Our task is to find the biaxial strain in the (10-10) plane that brings the mean nearest-neighbour distance of SiO2 (P6_222) to 1.6112 Å, within 0.0010 Å. Each trial is a calculation with PBE, run in CP2K. The available settings are limited to -3, -1.5, 0, +1.5 and +3 %. Other settings cannot be computed.

We start at 0 %. The result is 1.6232 Å. Here the result is too high. Since stretching a crystal usually moves its atoms apart, we can tell where to look rather than guess. The next run uses -3 %, and it yields 1.6117 Å. That is close enough to 1.6112 Å, and we can stop here.